Which of 12 crystals of space group R3 has a formation energy of −2.1519 eV/atom, within 0.1000 eV/atom? We calculate the formation energy for one candidate at a time with WC in SIESTA. Earlier calculations provide the volume per atom for all candidates, as listed here.

| candidate | volume per atom (Å³) |
|---|---|
| ScGaBi2O6 | 12.9 |
| ZnCdSn2O6 | 12.3 |
| Hf2ZnCdO6 | 12.1 |
| Sc2AlInO6 | 11.1 |
| Zn4CdCuO6 | 12.2 |
| HfZn2SnO6 | 11.5 |
| InAu4Bi | 20.3 |
| TiZn2GeO6 | 10.0 |
| LiTaNbAgO6 | 11.5 |
| Zn4CdSnO6 | 13.1 |
| Pt4Bi7Sb | 25.6 |
| Lu2ScAlO6 | 11.7 |

For crystals of space group R3, earlier results link the two properties. Those with a larger volume per atom mostly have a higher formation energy. The next candidate is chosen on this basis.

We start with InAu4Bi. It gives −0.0444 eV/atom.

This is too high. So a crystal with a smaller volume per atom is next: HfZn2SnO6, with 11.5 Å³. It gives −2.1586 eV/atom.

The search is complete. This is the crystal it was looking for.